Among 9 films that contain gallium, we search for one whose surface energy is 0.53 J/m² within 0.03 J/m². The candidates are calculated one by one with PBE, using VASP. We start from results that are already available. Earlier calculations give the following values of mean nearest-neighbour distance for the candidates.

```
candidate,crystal structure,film,mean nearest-neighbour distance (Å)
Al4GaP5(100),I-4m2,7.8 Å,2.3478
Al4GaSbAs4(11-20),R3m,6.2 Å,2.4925
GaNi2As(100),Pmn2_1,5.2 Å,2.3337
Ga2Ni3Sb2(110),C2/m,10.9 Å,2.4154
Al2GaSb2As(100),Imm2,10.7 Å,2.5455
Al2GaAs2P(100),Imm2,8.0 Å,2.3939
Ga3AsP2(11-20),P3m1,3.9 Å,2.3348
ScGaO3(11-20),R-3,7.8 Å,1.9465
Al2GaIn2Sb5(100),Imm2,9.1 Å,2.7211
```

In films that contain gallium, as earlier results show, the surface energy mostly decreases as the mean nearest-neighbour distance becomes larger. This served as our guide in the search. The search begins with Ga2Ni3Sb2(110). Its surface energy is 0.98 J/m². Since the value is too high, the next choice is Al2GaIn2Sb5(100), with a larger mean nearest-neighbour distance of 2.7211 Å. Its result is 0.43 J/m². The last result falls short, so we go to Al2GaSb2As(100), where the mean nearest-neighbour distance is smaller (2.5455 Å). The calculation gives 0.53 J/m². This crystal therefore meets the requirement, which completes the search after three runs.